The volume per atom of LuAuGe (P6_3mc) as a function of biaxial strain in the (0001) plane

For LuAuGe (P6_3mc), we need the biaxial strain in the (0001) plane at which its volume per atom comes to 19.46 Å³ within 0.06 Å³. We find it with PBEsol runs in VASP. Runs can only be done at 0, +1.5, +3 and +4.5 %.

Starting at +3 %, the calculation yields 20.22 Å³. It is known that stretching a crystal usually gives it more volume. As the current value is too high, the search moves to +1.5 % and obtains 19.83 Å³. Drawing a straight line through the last two points puts the target near +0.1 %. We run the closest available setting, 0 %, and get 19.47 Å³. The target of 19.46 Å³ is thus met within the tolerance after three runs.